### A crystal with the wanted band gap among crystals of space group Cm

Question: which of 10 crystals of space group Cm reaches a band gap of 0.46 eV, to within 0.10 eV? Candidates are run one after another with HSE06@PBE in GPAW. These calculations start from structures that were relaxed with r2SCAN beforehand.

The mean atomic mass is already known for every candidate and is listed below.

```
candidate      mean atomic mass (u)
ZnCd3Te2Se2                  101.97
ZnCd6Te6Se                   113.17
AlGa3InAs4P                   68.16
HfSnO4                        60.20
Mg2SiGeSn2O10                 34.17
Mg3ZnCd2Se3S3                 58.02
Mg2Zn2SiGeO8                  29.15
Ge2SnSe3                      83.48
Cd6TeS5                       80.20
Li2AsPS6                      31.21
```

For crystals of space group Cm, earlier results point to a rule: a higher mean atomic mass usually means a smaller band gap. That guides the choice of candidates.

1. A first calculation for AlGa3InAs4P gives a band gap of 1.25 eV.
2. Since that is too high, we pick Cd6TeS5, whose mean atomic mass is higher at 80.20 u. Its result is 1.20 eV.
3. That is too high, so next comes a crystal with a higher mean atomic mass: Ge2SnSe3, at 83.48 u. It gives 0.48 eV.

This is the crystal the search was after, found after three runs.